A crystal with a formation energy of -0.56 eV/atom, within 0.06 eV/atom, was sought among 11 crystals that contain sulfur. The formation energy was calculated for one candidate after another with MACE-MPA-0+D3(BJ) in MACE 0.3.16.

The table below gives the volume per atom for each candidate, as obtained in earlier calculations.

```
candidate          volume per atom (Å³)
Sb4Se3S3 (Pmc2_1)                 25.48
BiSb3Te5S (R3m)                   30.52
ZnBe3Se3S (R3m)                   17.67
Cu2ZnSnS4 (I-42m)                 19.59
BaTiSO2 (Pmm2)                    17.54
ZnHgS2 (P6_3mc)                   22.57
SnSeS (P3m1)                      23.99
LaBiS2O (P4/nmm)                  22.30
Nb2SeS3Br4 (Cm)                   23.74
BeS (P-3m1)                       15.03
Ga2Se3S2 (Cm)                     23.53
```

Among crystals that contain sulfur, earlier results indicate that the formation energy is mostly higher where the volume per atom is larger. This served as a guide in the search.

The first candidate taken was Sb4Se3S3, and its formation energy came out as -0.33 eV/atom. To bring the result down, SnSeS was taken next, as its volume per atom of 23.99 Å³ is smaller. It gave -0.47 eV/atom. By a linear estimate through the last two results, the target lies at a volume per atom of about 23.03 Å³. Among the remaining candidates, ZnHgS2 is closest, at 22.57 Å³, and gave -0.50 eV/atom. This agrees with the target of -0.56 eV/atom within the tolerance, and the search was concluded with this crystal. In total, three runs were made.